### A crystal with a set density among crystals that contain oxygen

Which of 9 crystals that contain oxygen has a density of 5.8 g/cm³, within 0.1 g/cm³? The density is calculated with PBEsol in Quantum ESPRESSO, one candidate at a time. For guidance, the mean atomic mass of each candidate is given here.

```
candidate           mean atomic mass (u)
Ca2SeO (P4/mmm)                     43.8
ZrHfO4 (Pmmn)                       55.6
ScGaCu2O4 (P-3m1)                   38.2
CaLaScO4 (I4mm)                     41.1
MgZn5O6 (P31m)                      37.3
TiCdH2O4 (Pm)                       28.3
La4P2O3 (P-6m2)                     74.0
CaZrO3 (P4mm)                       35.9
Sr2TiSnO6 (P4/mmm)                  43.8
```

Within crystals that contain oxygen, earlier results indicate that the density is mostly higher where the mean atomic mass is higher. This guides which candidate comes next.

For MgZn5O6, the first candidate, the density comes out as 5.2 g/cm³.

The value falls short of the target, which points to a higher mean atomic mass. Sr2TiSnO6, with 43.8 u, gives 5.8 g/cm³.

After two runs, Sr2TiSnO6 gives 5.8 g/cm³, meeting the target.